The task is to find the pressure that brings the minimum direct gap of CO2 (Pnma) to 8.636 eV, within 0.020 eV. Each run is an HSE06+D3 calculation in VASP. Runs are available only at 0, 1, 2, 3 and 4 GPa.

The search starts at 1 GPa, which gives 8.543 eV. This value is too low. One run does not show which way to go. So a second run is made at 0 GPa, and it gives 8.437 eV. A straight line through the last two runs reaches the target at about 1.9 GPa. The nearest available setting is 2 GPa. It gives 8.623 eV. This falls within the tolerance. No further runs are needed.